**The elastic constant C12 of NaF (rock salt) as a function of pressure**

The question considered here is the pressure at which NaF (rock salt) attains an elastic constant C12 of 25.49 GPa, with a tolerance of 0.50 GPa. Calculations with PBEsol, carried out in VASP, are used to answer it. Calculations are available only at 0, 1.5, 3, 4.5 and 6 GPa.

At 0 GPa, the starting point, the calculation gives 21.97 GPa. A value that is too low at the very edge of the range leaves only one direction open. Accordingly, 1.5 GPa is tried next, with a result of 24.17 GPa.

A linear estimate from the last two runs places the target at about 2.4 GPa. The run is made at 3 GPa, the nearest available setting, and gives 26.44 GPa. Between the neighbouring settings 1.5 GPa and 3 GPa the result passes through 25.49 GPa, but neither setting gives a value within the tolerance. The closest result, 26.44 GPa, belongs to 3 GPa. A linear estimate places the target at about 2.4 GPa.

A complete list of the runs, in the order in which they were made, is given in the table below.

| pressure (GPa) | C12 (GPa) |
|---|---|
| 0 | 21.97 |
| 1.5 | 24.17 |
| 3 | 26.44 |